I want the thickness of a film with (110) faces that brings the ionisation energy of MgO (rock salt) to 5.981 eV, within 0.002 eV, and I find it through HSE06@PBE calculations in GPAW. I took the structures from an earlier relaxation with PBEsol. Runs are possible at 4.5, 7.4, 10.4 and 13.4 Å, and at no settings outside this list.

The run at 4.5 Å comes first and gives 5.742 eV. Because the first run, at the end of the range, gave a value that was too low, I could only move in one direction. I chose 7.4 Å and obtained 5.944 eV. The change helped but not enough. Going on to 10.4 Å, I get 5.976 eV. Moving the same way again, I run at 13.4 Å, since the last step did not go far enough. The result is 5.980 eV. That is within the tolerance, so the search stops here.

I collect all of the runs in the following table, in the order in which they were made.

```
thickness (Å)  ionisation energy (eV)
4.5                             5.742
7.4                             5.944
10.4                            5.976
13.4                            5.980
```